This study identifies, by calculation, the biaxial strain in the (0001) plane required for the minimum optical phonon frequency of Zn2AlInO5 (P6_3/mmc) to equal 32.2 cm⁻¹ within 0.4 cm⁻¹. All runs use r2SCAN as implemented in the unnamed plane-wave code. The search is restricted to the discrete settings -1, 0, +1 and +2 %.

The first calculation, at 0 %, gives 31.3 cm⁻¹. This falls short of the target, and a single run does not indicate the direction of change, so a second run is performed at −1 %, giving 30.5 cm⁻¹. The last two runs, joined by a straight line, indicate a setting of about +1.1 %. The nearest available choice is +1 %, returning 32.3 cm⁻¹. The target is reproduced within the tolerance, and the search terminates at this point.